The task: find the strain along [0001] under uniaxial stress that gives GaBP2 (P3m1) a band gap of 0.441 eV, within 0.010 eV. We use revPBE in GPAW. The available runs use -2, -1, 0, +1 and +2 %, and nothing lies in between.

Starting at 0 %, we find 0.407 eV.

We need a second point, because the value is too low and one run does not show the way. At -1 % we get 0.463 eV.

No available setting meets the target of 0.441 eV. The neighbouring settings -1 % and 0 % bracket it, yet both miss the tolerance. Of the two, -1 % comes closest at 0.463 eV, and a linear interpolation places the target near -0.6 %.